## Which of the films that contain nitrogen has the electron affinity we are after?

This example shows how to search 14 films that contain nitrogen for an electron affinity of 4.746 eV, to within 0.100 eV, by calculating the electron affinity of one candidate at a time with HSEsol in the unnamed code. The crystal structures used here had already been relaxed with PBEsol, which is a different method.

Earlier calculations give the band gap for every candidate, as shown here.

```
candidate,crystal structure,film,band gap (eV)
Al2GaInN4(100),I-4,9.1 Å,1.14
YSc2In2N5(100),C2/m,18.7 Å,0.25
Y3AlN4(11-20),R-3m,5.0 Å,0.90
YSc2InN4(100),I-4m2,11.6 Å,1.93
InAlN2(11-20),R-3m,6.2 Å,0.36
GaAlN2(11-20),R3m,4.7 Å,2.56
YSc2N3(001),Immm,9.8 Å,0.99
SiGeN2O(100),P2_1,19.2 Å,4.53
InN(10-10),wurtzite,12.3 Å,0.87
Ga4Sb2AsN(11-20),–,"8 Å, N at the surface",0.65
Sc4InN5(100),C2/m,18.4 Å,0.49
NaLi2Sc3N3Cl3(010),Cm,5.0 Å,3.08
Sc3AlN4(010),C2/m,4.6 Å,1.23
YScN2(010),C2/m,6.6 Å,1.90
```

Earlier results for films that contain nitrogen show that those with a larger band gap mostly have a smaller electron affinity. We use this to guide our choice.

We start with YSc2N3(001), whose electron affinity comes out as 3.192 eV.

Too low. Following the rule of thumb, we move to a smaller band gap and try YSc2In2N5(100) (0.25 eV), which gives 4.995 eV.

A linear estimate from the last two results suggests a band gap of about 0.35 eV. Among those left, InAlN2(11-20) is nearest at 0.36 eV. Its result is 4.662 eV.

That is close enough to the target of 4.746 eV, so the search ends with this crystal.